The task is to pick, from 9 crystals that contain niobium, a crystal whose density is 6.841 g/cm³, give or take 0.200 g/cm³. Each candidate is calculated in turn with PBEsol, using VASP 6.6.1. The following table gives the mean atomic mass of each candidate. These values are known before the search begins.

```
candidate            mean atomic mass (u)
TiNbV2N4 (P3m1)                      37.3
ZrHf2NbO8 (C222)                     55.8
TiNb3Al2Rh6 (P-3m1)                  83.2
Nb2WCN2 (Immm)                       68.3
NbO2 (P4_2/mnm)                      41.6
TiNbSi2 (R-3m)                       49.2
Nb2SeS (P-6m2)                       74.2
HfNb3O8 (Cm)                         48.8
NbV3S8 (C2/m)                        41.9
```

Earlier results for crystals that contain niobium show that those with a higher mean atomic mass mostly have a higher density as well. We can use this to guide our choice among the candidates.

To begin, we calculate NbO2 and obtain a density of 5.940 g/cm³. Too low. So the next pick has a higher mean atomic mass. TiNbSi2, with 49.2 u, gives 5.036 g/cm³. Against our expectation, TiNbSi2 lands further from the target. This reminds us that the mean atomic mass is not the whole story. We carry on with the search. Since the value is too low, a crystal with a higher mean atomic mass is chosen next. This is Nb2WCN2, with 68.3 u, and it gives 10.658 g/cm³. The last two results define a straight line, and that line meets the target at a mean atomic mass of about 55.3 u. Of the remaining candidates, ZrHf2NbO8, with 55.8 u, is the best match. It gives 6.770 g/cm³. We can stop here: this crystal meets the target of 6.841 g/cm³.